# Selecting from crystals that contain phosphorus by band gap

This search looks for a crystal with a band gap of 0.834 eV, within 0.060 eV, among 12 crystals that contain phosphorus. The band gap is calculated with LDA in GPAW 26.7.0, one candidate at a time. PBE was used for an earlier relaxation of the crystal structures.

For all candidates, the mean atomic mass is known in advance. It is listed in the following table.

| candidate | mean atomic mass (u) |
|---|---|
| AlIn4P5 (I-4) | 64.11 |
| AlGa3Bi3P (Cm) | 111.76 |
| Al6Sb2As3P (Cm) | 55.10 |
| GaP3O9 (Cc) | 23.59 |
| Al6As3P2N (P31m) | 38.55 |
| Ga5AsP2N2 (Cm) | 51.35 |
| AlGa2InP4 (Cm) | 50.64 |
| Mg3P2 (Pn-3m) | 26.97 |
| Al2GaIn2P5 (Cm) | 50.82 |
| AlGa2P3 (P3m1) | 43.23 |
| GaAlP2 (R3m) | 39.66 |
| Al3SbAsP3 (Pmm2) | 46.32 |

For crystals that contain phosphorus, earlier results show a trend. Where the mean atomic mass is higher, the band gap is mostly smaller. The choice of candidates follows this trend.

The first calculation is for AlGa3Bi3P. The band gap is 0.000 eV.

The value is too low. AlIn4P5 is calculated next, because its mean atomic mass of 64.11 u is lower. The result is 0.711 eV.

The last two results define a straight line in mean atomic mass. This line meets the target near 55.87 u. Al6Sb2As3P is nearest to that, at 55.10 u, and gives 0.796 eV.

The target of 0.834 eV is met by this crystal. The search stops after three runs.